The task is to find a crystal with a Young's modulus of 81.1 GPa, within 4.0 GPa. There are 11 crystals of space group P3m1 that contain phosphorus to choose from. We calculate them one by one with SevenNet-l3i5 in SevenNet.

The table shows the formation energy for each candidate. These values come from earlier calculations.

\begin{tabular}{lr}
\hline
candidate & formation energy (eV/atom) \\
\hline
Al2PN & -0.726 \\
In3SbAsP & -0.164 \\
Ga3AsP2 & -0.390 \\
In3AsP2 & -0.225 \\
Al6As5P & -0.527 \\
Al8As7P & -0.514 \\
Al3AsP2 & -0.596 \\
Ga2InAs2P & -0.289 \\
Ta2WMoP4 & -0.805 \\
In2SbP & -0.131 \\
AlB2SbP2 & -0.040 \\
\hline
\end{tabular}

For crystals of space group P3m1 that contain phosphorus, earlier results link formation energy and Young's modulus. Where the formation energy is higher, the Young's modulus is mostly lower. This helps us pick candidates.

1. We begin with Al3AsP2 and obtain 98.3 GPa.
2. The value is above the target. Next comes Al6As5P, whose formation energy is higher at -0.527 eV/atom. The result is 84.5 GPa.

So this is the crystal we were looking for.